Screening of crystals that contain nitrogen by bulk modulus

This section describes a search among 11 crystals that contain nitrogen for a bulk modulus of 234 GPa, with a tolerance of 7 GPa. Calculations are performed with PET-OMat-S in UPET 0.3.1, one candidate at a time.

Below, each candidate is listed with its volume per atom from earlier calculations.

```
candidate,volume per atom (Å³)
HfTiN2 (Pmmn),10.8
HfV4N5 (I4/m),9.6
GaIn2As2N (Cm),22.4
Sc3Al2InN6 (C2),10.8
Hf5NbN6 (C2/m),11.6
AlIn2AsN2 (Pm),17.6
ZrHfTiAlN (Amm2),16.2
Zr5TiN6 (C2/m),11.8
Zr3CN2 (Immm),12.4
ScIn3N4 (Pm-3m),12.7
VCrW2N4 (P2/m),9.4
```

Candidates are selected using a trend found in earlier results for crystals that contain nitrogen: those with a larger volume per atom mostly have a lower bulk modulus.

A first calculation is made for GaIn2As2N, yielding 68 GPa. A smaller volume per atom is sought in the next candidate because the last result lies below the target. This leads to ScIn3N4, with 12.7 Å³, which gives 164 GPa. The last result falls short of the target. A candidate with a smaller volume per atom is therefore calculated: VCrW2N4 (9.4 Å³), which yields 333 GPa. From the last two results, a linear estimate points to a volume per atom of roughly 11.3 Å³. Among those left, Hf5NbN6 is closest with 11.6 Å³. It returns 260 GPa. A linear estimate from the last two results places the target near a volume per atom of 12.4 Å³. The closest remaining candidate is Zr3CN2, at 12.4 Å³, which yields 233 GPa. This is within the tolerance around the target of 234 GPa, so this crystal is the one sought. The search is ended after five runs.